# A search among crystals of four elements for a prescribed band gap

This search examines 11 crystals of four elements for a band gap of 2.46 eV, with a tolerance of 0.10 eV. Each candidate is calculated individually with WC, using Quantum ESPRESSO. All structures were first relaxed using PBEsol, and the present calculations were performed on these relaxed structures. The mean atomic mass of each candidate is already known and is listed below.

\begin{tabular}{lr}
\hline
candidate & mean atomic mass (u) \\
\hline
ScAl2InS6 (R3) & 40.61 \\
KLiWCl6 (F-43m) & 49.18 \\
NaPCO (R3m) & 20.49 \\
Sc2AlIn3N6 (P31m) & 45.45 \\
Hf2TiTaO8 (P2) & 59.48 \\
Hf2TaGeO8 (Pmm2) & 61.55 \\
V3Al2MoN2 (P3m1) & 41.34 \\
Mg2ZnCdO4 (Pm) & 36.30 \\
BaMo2Se2O11 (Cmc2\_1) & 41.45 \\
AlGaAsP (Pmm2) & 50.65 \\
Al2InSbP2 (P3m1) & 58.75 \\
\hline
\end{tabular}

Since earlier results for crystals of four elements show a smaller band gap mostly where the mean atomic mass is higher, the candidates are chosen with this in view.

The search begins with KLiWCl6, which gives 0.00 eV. As the result falls short of the target, the next candidate should have a lower mean atomic mass. NaPCO, at 20.49 u, is chosen and yields 2.52 eV. It is thus the crystal that was sought, and the search ends here.